A minimum direct gap of 4.232 eV, within 0.050 eV, is sought among 9 crystals of space group R-3m that contain oxygen. Candidates are calculated one after another with HSEsol in VASP. Structure relaxation was done earlier, with PBEsol. The mean atomic mass is already available for each candidate. It is shown in the table.

| candidate | mean atomic mass (u) |
|---|---|
| Mg2Pt3O8 | 58.60 |
| LaAgO2 | 69.69 |
| Zn2Al3GaO8 | 29.24 |
| YCuO2 | 46.11 |
| MgZnO2 | 30.42 |
| Ba2SO | 80.68 |
| RbLaO2 | 64.09 |
| Ba2AuClO2 | 89.85 |
| Sc3Zn2GaO8 | 33.10 |

In crystals of space group R-3m that contain oxygen, the mean atomic mass and the minimum direct gap mostly move in opposite directions, as earlier results show. Those with a higher mean atomic mass thus tend to have a smaller minimum direct gap. This guided the search. The search begins with Ba2SO, which gives 3.072 eV. This is too low. A crystal with a lower mean atomic mass is next. This is YCuO2, with a mean atomic mass of 46.11 u. It gives 4.225 eV. This crystal is therefore the one sought.